Calculations with PBE, carried out in the unnamed plane-wave code, were used to determine the isotropic strain at which the volume per atom of ZrN (rock salt) equals 12.4 Å³ within 0.1 Å³. Results exist for the settings -5.87, 0, +0.53 and +3.86 % only. Intermediate settings were not computed.

The run at 0 %, the first of the series, gives 12.1 Å³. As a stretched lattice has more volume per atom, and the value obtained so far was too low, the search continued with +0.53 %. The result was 12.3 Å³. This is within the tolerance, and the search ends here.